Which of 11 films that contain indium has a band gap of 1.76 eV, within 0.07 eV? The band gap is calculated with r2SCAN in the unnamed plane-wave code, one candidate at a time.

From earlier calculations, the mean nearest-neighbour distance of every candidate is already known.

| candidate | crystal structure | film | mean nearest-neighbour distance (Å) |
|---|---|---|---|
| AlGaIn2P4(010) | Cm | 10.1 Å | 2.396 |
| InAgSe2(110) | I-42d | 6.4 Å | 2.557 |
| In5Sb2AsP2(11-20) | R3m | 6.5 Å | 2.628 |
| In2AuSn2(010) | – | 12 Å, In at the surface | 2.857 |
| ScInCu(11-20) | P6_3/mmc | 4.5 Å | 2.726 |
| In4AsP3(11-20) | P3m1 | 8.4 Å | 2.533 |
| InP(001) | rock salt | 16.4 Å | 2.707 |
| InSb(001) | Pa-3 | 4.0 Å | 2.795 |
| In5Ag2(100) | C2/m | 5.0 Å | 2.999 |
| InCu2Sn2(0001) | – | 13 Å, In at the surface | 2.626 |
| Ga2In2Te5S(010) | Cm | 8.3 Å | 2.557 |

For films that contain indium, earlier results show that the band gap is mostly smaller when the mean nearest-neighbour distance is larger, so the next candidate is chosen with that in mind.

ScInCu(11-20) comes first. Its band gap is 0.00 eV.

That is too low, so a crystal with a smaller mean nearest-neighbour distance comes next: In4AsP3(11-20), with 2.533 Å. It gives 1.73 eV.

This crystal is the one that was looked for, so the search ends here.